Which of 15 crystals of space group Pm has a formation energy of -0.8373 eV/atom, within 0.0600 eV/atom? We calculate the formation energy for one candidate at a time, with vdW-DF-cx in SIESTA.

The candidates and their known mean atomic masses are listed below.

| candidate | mean atomic mass (u) |
|---|---|
| Ge4Se3S | 70 |
| NiPdIr2Ge4 | 105 |
| NbAlBr2N2 | 51 |
| HfTiH2 | 57 |
| TiPt3Si3Ge | 99 |
| PtReTe2Se2 | 132 |
| ZrHfTi2N2 | 66 |
| Zr2TiTaSi4 | 65 |
| TaMoTe4 | 131 |
| Cs4ZnHgCl8 | 77 |
| ZrHf3Si3Ge | 98 |
| Ni4SiGe3 | 60 |
| ZrTa3Si3Ge | 99 |
| InAg9AuBi | 124 |
| InAg9AuSb | 117 |

For crystals of space group Pm, earlier results link a higher mean atomic mass mostly to a higher formation energy. The next candidate is chosen accordingly. The first candidate is Cs4ZnHgCl8, with a formation energy of -1.9182 eV/atom. The value falls short, so we choose a higher mean atomic mass. PtReTe2Se2, with 132 u, gives 0.0145 eV/atom. A straight line through the last two results meets the target at a mean atomic mass of about 108 u, so we calculate NiPdIr2Ge4, the nearest remaining at 105 u, and get -0.3082 eV/atom. This is too high, so next is a crystal with a lower mean atomic mass: TiPt3Si3Ge, with 99 u. It gives -0.5647 eV/atom. A linear estimate from the last two results places the target near a mean atomic mass of 93 u. The closest remaining candidate is ZrHf3Si3Ge, at 98 u, which gives -0.8464 eV/atom. The target of -0.8373 eV/atom is met, and the search ends with this crystal.